This search determines the pressure that gives Sr2CeSnO6 (P4/mmm) a lattice parameter c of 4.186 Å within 0.004 Å. Each run is a PBEsol calculation in GPAW. No runs can be made at settings other than 0, 3, 6 and 9 GPa.

The initial run is at 3 GPa. It gives 4.217 Å. The next run uses 9 GPa and gives 4.161 Å. It was chosen because the value so far is too high and pressure usually shortens the lattice parameters. A straight line through the last two runs reaches the target at about 6.3 GPa. The nearest available setting is 6 GPa, which gives 4.188 Å. With this result the target of 4.186 Å is met within the tolerance, after three runs in total.